Using GPAW 26.7.0 with r2SCAN, we search for the pressure at which ZrSnPb2O6 (Amm2) has a lattice parameter b of 5.780 Å, to within 0.004 Å. Runs can be done at 0, 3, 6 and 9 GPa, but not at any setting in between or beyond.

The first run, at 0 GPa, gives 5.845 Å. So far the value is too high. Since pressure usually shortens the lattice parameters, the next setting to try is 3 GPa, which gives 5.812 Å.

From a straight line through the two latest results, the target should be reached at about 5.9 GPa. Running at 6 GPa, the nearest option, gives 5.782 Å. That falls close enough to 5.780 Å, and the search is done.

The table below lists every run described above, in the order in which they were made.

| pressure (GPa) | b (Å) |
|---|---|
| 0 | 5.845 |
| 3 | 5.812 |
| 6 | 5.782 |